# Mean nearest-neighbour distance of SrTa2Bi2O9 (I4/mmm) as a function of biaxial strain in the (001) plane

We want to know the biaxial strain in the (001) plane at which SrTa2Bi2O9 (I4/mmm) has a mean nearest-neighbour distance of 2.103 Å, to within 0.001 Å. The runs below were done with r2SCAN in VASP. Calculations are available only at the following settings: -3, -2, -1 and 0 %.

The first run, at 0 %, gives 2.107 Å. Given that the value is too high and that stretching a crystal usually moves its atoms apart, the appropriate next setting is -2 %. It yields 2.098 Å. Drawing a straight line through the last two results, we expect the target at about -0.9 %. The run at -1 %, the nearest setting we can use, gives 2.103 Å. This is within the tolerance, so the search stops here.